Searching crystals of space group P2 for a given band gap

Target: a band gap of 1.04 eV, give or take 0.10 eV. Candidates: 13 crystals of space group P2. Method: PBE+D3(BJ) in VASP, one crystal per run.

Known mean nearest-neighbour distances of the candidates, from earlier calculations:

```
candidate   mean nearest-neighbour distance (Å)
TiBr3Cl                                    2.39
NbSbCl8                                    2.37
Ta2InBiSe8                                 2.62
LuTaCl8                                    2.37
TaGaCl8                                    2.24
TiBr2Cl2                                   2.34
ZrTiCl8                                    2.33
Ta2GaBiSe8                                 2.54
HfTiBr6Cl2                                 2.45
TaBiCl8                                    2.40
HfTiCl8                                    2.32
ZrHfF8                                     2.11
HfVCl8                                     2.31
```

Earlier results for crystals of space group P2 show that those with a larger mean nearest-neighbour distance mostly have a smaller band gap. That guides the choice here. We start with HfTiCl8, which gives 2.36 eV. The result is above the target, so we move to a larger mean nearest-neighbour distance. HfTiBr6Cl2 has 2.45 Å and gives 1.80 eV. Linear estimate from the last two results: a mean nearest-neighbour distance of about 2.63 Å. The closest remaining candidate is Ta2InBiSe8 (2.62 Å). Result: 0.00 eV. A linear estimate puts the required mean nearest-neighbour distance at about 2.52 Å. Among the remaining crystals Ta2GaBiSe8, at 2.54 Å, is nearest. Its result is 0.00 eV. After four runs, the search ends without a match. The rule behind the search, together with the results, puts the mean nearest-neighbour distance of the wanted crystal between 2.45 Å and 2.54 Å, and no candidate we have not yet tried lies in that interval. The nearest result was for HfTiBr6Cl2, with 1.80 eV.